# Adjusting biaxial strain in the (001) plane to reach a specified effective electron mass in Sr2MnO3 (C2/c)

Which biaxial strain in the (001) plane gives Sr2MnO3 (C2/c) an effective electron mass of 0.759 mₑ, to within 0.020 mₑ? This is determined by calculations with r2SCAN in VASP 6.6.1. Calculations are limited to -2, -1, 0, +1 and +2 %.

The first run, at +1 %, gives 0.403 mₑ. Too low. To find the direction, a second run follows at 0 %, giving 0.408 mₑ. Still short of the target in the same direction, so the next run is at -1 %. It gives 0.748 mₑ. This matches the target within tolerance. Three runs in total.